At what strain along [111] under uniaxial stress does TiV2 (cubic Laves) have a transverse strain of −0.765 %, within 0.080 %? PBEsol runs in Quantum ESPRESSO 7.5 are used to find out. Runs are possible only at -1.5, -0.75, +0.75 and +1.5 %.

A first calculation at −1.5 % returns 0.800 %. Current value: too high. It is known that a crystal that is stretched in one direction usually shrinks across it. Accordingly, −0.75 % comes next and gives 0.403 %.

By a linear estimate, the target lies near +1.46 %. The next run uses the nearest setting, +1.5 %, and returns −0.736 %. This lies within the tolerance. Done in three runs.